For BiFeO3 (R3m), the pressure is changed until the maximum atomic spin moment comes to 2.33 μB, within 0.01 μB. Method: PBEsol. Program: VASP 6.6.1. Runs are available only at 0, 4, 8, 12 and 16 GPa.

The search starts at 0 GPa. The result is 2.68 μB.

The first run used the setting at the end of the range, and its value was too high. Only settings on one side remain. The next run uses 8 GPa and gives 2.35 μB.

The value moved the right way, not far enough. Going on to 12 GPa gives 2.33 μB.

That is close enough to 2.33 μB. Search done after three runs.